At which strain along [100] under uniaxial stress does the volume per atom of BaCaGa2Bi2 (P2/m) come to 30.792 Å³, to within 0.030 Å³? Calculations with PBEsol in GPAW are used to find out. Settings other than -1.2, 0, +1.2 and +2.4 % cannot be run.

At 0 %, the calculated value is 30.336 Å³.

The last value is too low. Because stretching a crystal usually gives it more volume, the search moves to +1.2 %. The result there is 30.563 Å³.

The linear estimate is +2.4 %. The next run is therefore at +2.4 %, and it gives 30.781 Å³.

The deviation from the target is within the tolerance, which ends the search.

The table below gives the complete sequence of runs.

```
strain (%),volume per atom (Å³)
0,30.336
1.2,30.563
2.4,30.781
```